Selection of a crystal with a target band gap on the k-point mesh from crystals that contain germanium

Among 12 crystals that contain germanium, a crystal is sought whose band gap on the k-point mesh equals 2.3 eV to within 0.1 eV. Candidates are calculated one after the other with PBE+U in VASP. Gaps under 0.1 eV are given as zero. The mean atomic mass of each candidate is already known and is listed below.

| candidate | structure | mean atomic mass (u) |
|---|---|---|
| MnAlGeO4 | Pnma | 31.22 |
| EuCo9Ge2 | I4_1/amd | 68.97 |
| Gd2Ni3SiGe | P2_1/c | 84.47 |
| Eu2ErRh2Ge2 | Pbcm | 117.47 |
| Na2MnGe3O9 | P6_3/m | 30.85 |
| Eu2TmZn4Ge4 | Immm | 93.17 |
| CaCo2Ge2O8 | Cc | 33.17 |
| Gd2AgGe3 | Fmmm | 106.71 |
| SrCr2Ge2O8 | P-3 | 35.76 |
| Eu2Al2GeS7 | P-42_1m | 54.58 |
| Rb2VGe3O9 | P6_3/m | 38.92 |
| Rb2Mn2Ge2O7 | P-31m | 41.39 |

Among crystals that contain germanium, a higher mean atomic mass has mostly gone with a smaller band gap on the k-point mesh in earlier results, and the search makes use of this.

For Rb2VGe3O9, the first candidate, the calculated band gap on the k-point mesh is 1.7 eV. With the value too low, Na2MnGe3O9 is chosen next for its lower mean atomic mass of 30.85 u. Its result is 2.3 eV. Having reached the target after two runs, the search ends with this crystal.